I search 8 crystals of the CsCl type that contain tin for a density of 13.6 g/cm³, within 0.1 g/cm³. Each candidate gets its own PBE calculation in VASP. Here is the known mean atomic mass of every candidate.

```
candidate  mean atomic mass (u)
GeSn                      95.67
ZnSn                      92.04
CoSn                      88.82
GdSn                     137.98
SnH                       59.86
BeSn                      63.86
WSn                      151.28
SnO                       67.35
```

I let earlier results for crystals of the CsCl type that contain tin guide the choice. In those, the density is mostly higher where the mean atomic mass is higher.

For ZnSn, the first candidate, the density comes out at 6.9 g/cm³.

The value is too low. Next is WSn, with a higher mean atomic mass of 151.28 u, and it gives 13.6 g/cm³.

That is within the tolerance, so this is the crystal the search was for.